# The elastic constant C12 of crystals with the Heusler structure that contain lead: locating a target value

Among 13 crystals with the Heusler structure that contain lead, one is to be found whose elastic constant C12 equals 69.27 GPa within a tolerance of 6.00 GPa. The candidates are calculated one after another, with PBEsol in VASP. Earlier calculations provide the formation energy for every candidate, as given in the following table.

```json
[
  {"candidate": "Ac2ZnPb", "formation energy (eV/atom)": -0.3551},
  {"candidate": "LiSnPb2", "formation energy (eV/atom)": -0.0877},
  {"candidate": "CdAg2Pb", "formation energy (eV/atom)": 0.0968},
  {"candidate": "TaNi2Pb", "formation energy (eV/atom)": 0.1164},
  {"candidate": "YCu2Pb", "formation energy (eV/atom)": -0.2136},
  {"candidate": "Li2CdPb", "formation energy (eV/atom)": -0.2914},
  {"candidate": "YPd2Pb", "formation energy (eV/atom)": -0.7102},
  {"candidate": "Li2MgPb", "formation energy (eV/atom)": -0.2919},
  {"candidate": "LiRuPb2", "formation energy (eV/atom)": 0.1212},
  {"candidate": "ZnNi2Pb", "formation energy (eV/atom)": 0.0682},
  {"candidate": "FeRu2Pb", "formation energy (eV/atom)": 0.4134},
  {"candidate": "CdCu2Pb", "formation energy (eV/atom)": 0.2535},
  {"candidate": "Li2InPb", "formation energy (eV/atom)": -0.2962}
]
```

Earlier results for crystals with the Heusler structure that contain lead show that those with a higher formation energy mostly have a higher elastic constant C12. This is used to guide the choice of the next candidate. The first candidate is FeRu2Pb, and its elastic constant C12 is found to be 172.02 GPa. The value lies above the target. A candidate with a lower formation energy is therefore needed, and YCu2Pb, with -0.2136 eV/atom, is calculated, giving 71.22 GPa. The search is concluded here, as this crystal gives the required value.